We sought the pressure at which the effective electron mass of SnSiO4 (C2) reaches 0.622 mₑ, within 0.005 mₑ, using PBE calculations in GPAW. Only the settings 0, 1.5, 3 and 4.5 GPa are accessible in the present set of runs.

We started at 4.5 GPa, which gives 0.562 mₑ. 1.5 GPa was tried next, because the first run, made at the end of the range of settings, gave a value that was too low and left candidates on one side only. It gave 0.620 mₑ. This lies within the tolerance, and the search for 0.622 mₑ ended after two runs.